# Screening sheets that contain chlorine for a target effective electron mass

Among 10 sheets that contain chlorine, we seek one whose effective electron mass equals 1.31 mₑ within 0.01 mₑ, evaluating the candidates one after another with r2SCAN+D3(BJ) in GPAW 26.7.0. The band gap of each candidate is known from earlier calculations and is listed in the following table.

| candidate | form | band gap (eV) |
|---|---|---|
| Cd2I3Cl | 3 layers | 2.480 |
| CdCl2 | single layer | 4.689 |
| MgCd2Cl6 | 3 layers | 4.582 |
| BiClO | single layer | 3.182 |
| BiTeCl | 3 layers | 0.391 |
| ZnCdBr2Cl2 | single layer | 4.226 |
| GaTeCl | 2 layers | 2.654 |
| MgCl2 | 2 layers | 6.869 |
| AlCl3 | single layer | 6.283 |
| Bi2BrClO2 | single layer | 2.981 |

For sheets that contain chlorine, earlier results indicate that the effective electron mass is mostly larger where the band gap is larger, and the search made use of this.

1. The first candidate is GaTeCl, whose effective electron mass comes out as 0.31 mₑ.
2. This is too low, so a crystal with a larger band gap comes next: AlCl3, whose band gap is 6.283 eV. It gives 1.32 mₑ.

Since this result lies within the tolerance, the crystal is the one sought, and no further candidates were needed.